The search covers 12 crystals of three elements. Target: a Young's modulus of 131 GPa, tolerance 9 GPa. Each candidate is calculated separately with SevenNet-0+D3(BJ) in SevenNet 0.13.0.

Formation energy for each candidate, from earlier calculations:

```
candidate         structure  formation energy (eV/atom)
Bi3As5O12                P1                      -1.261
LuIn3O6                  R3                      -2.196
ScInO3                 C2/m                      -2.601
ZnBe5O6                  Cm                      -2.524
TiSnS4                 P3m1                      -0.946
Ga8Se5S3               P3m1                      -0.625
LiBiO3                  R-3                      -1.313
AlInO3                  R3c                      -2.348
Hf5SiN8               F-43m                      -1.659
CsBaI3     cubic perovskite                      -1.926
SiCO4                C222_1                      -1.887
TaCuO3                 R-3c                      -2.028
```

Earlier results for crystals of three elements show that a higher formation energy mostly goes with a lower Young's modulus. This guides the choice among crystals of three elements. LiBiO3 is calculated first. Its Young's modulus is 65 GPa. To raise the value, a crystal with a lower formation energy is taken: SiCO4, at -1.887 eV/atom. Its result is 128 GPa. This crystal satisfies the requirement, so no further candidates are checked. Total: two runs.